This section looks for a mean nearest-neighbour distance of 1.77 Å, within 0.01 Å, among 13 crystals that contain oxygen. We compute the mean nearest-neighbour distance of each candidate separately, with PBEsol in VASP.

Each candidate is listed below with its known mean atomic mass.

\begin{tabular}{lr}
\hline
candidate & mean atomic mass (u) \\
\hline
Na3TaNb2O9 (Cmmm) & 39 \\
TaAlO4 (I-4m2) & 45 \\
Gd2Mo2O7 (Fd-3m) & 56 \\
Mn3TlAuO8 (Cm) & 53 \\
Mg2As2O7 (C2/m) & 28 \\
Sr2HgOsO6 (Fm-3m) & 66 \\
LiVO3 (R-3) & 21 \\
Zn2CuO3 (I-4m2) & 40 \\
CaMoO3 (I4/mcm) & 37 \\
KLaAu4O8 (I-4) & 78 \\
Ce2SbO2 (I4/mmm) & 87 \\
TaFeSnPbO6 (F-43m) & 66 \\
MgSb2O6 (P-42\_1m) & 40 \\
\hline
\end{tabular}

The choice follows a trend seen in earlier results for crystals that contain oxygen. Those with a higher mean atomic mass mostly have a larger mean nearest-neighbour distance.

1. TaAlO4 is calculated first. It gives 1.93 Å.
2. This is too high. So a crystal with a lower mean atomic mass is next: Mg2As2O7, with a mean atomic mass of 28 u. It gives 1.77 Å.

This crystal meets the target of 1.77 Å. No more candidates need testing.